This section asks what biaxial strain in the (100) plane brings the volume per atom of SiSn (Pmma) to 26.25 Å³. A tolerance of 0.06 Å³ applies, and the calculations use PBEsol in VASP 6.6.1. Calculations are available only at -3.6, -2.4, -1.2 and 0 %.

The search begins at 0 %, which yields 26.68 Å³. So far the value is too high. The relevant fact is that stretching a crystal usually gives it more volume. Accordingly, -2.4 % is tried next. Its result is 25.82 Å³. A linear estimate from the last two results points to about -1.2 %. The closest setting that can be used is -1.2 %. It yields 26.23 Å³. With this value the target is reached within the tolerance. The search is complete.